Here the question is which of 12 crystals that contain beryllium reaches an electronic permittivity of 6.30 within 0.20, answered by calculating one candidate at a time with r2SCAN in the unnamed plane-wave code. The band gap of each candidate, known from earlier calculations, is listed in the following table.

```
candidate          band gap (eV)
Mg3Be2CdTe6 (Cm)             2.7
BeO (P4_2/mnm)               8.1
Zn2BeTe3 (Imm2)              2.4
Mg4BeSe5 (I-4)               3.5
BeAl2SiN4 (I-42m)            4.0
ZnBe3SeS3 (R3m)              2.0
CsBe2BO3F2 (R32)             6.7
Be5CdTe6 (P31m)              2.4
Be3CdSeS3 (R3m)              1.4
MgBe2P2 (P-3m1)              1.1
Be4S3O (P-43m)               3.0
MgBe2As2 (P-3m1)             0.9
```

The choice of candidates was guided by earlier results for crystals that contain beryllium, in which those with a larger band gap mostly show a lower electronic permittivity.

The search opens with MgBe2P2, whose electronic permittivity comes out at 8.63. The value lies above the target. The search therefore moves to Mg4BeSe5, whose band gap of 3.5 eV is larger, and obtains 4.52. Since the value is below the target, the next choice is Be3CdSeS3, whose band gap is smaller at 1.4 eV. The result is 5.50. Based on the results so far and the rule guiding the search, the sought crystal should have a band gap between 1.1 eV and 1.4 eV. None of the untried candidates falls in this interval, so the search ended without a match after three runs. The closest result was that of Be3CdSeS3, at 5.50.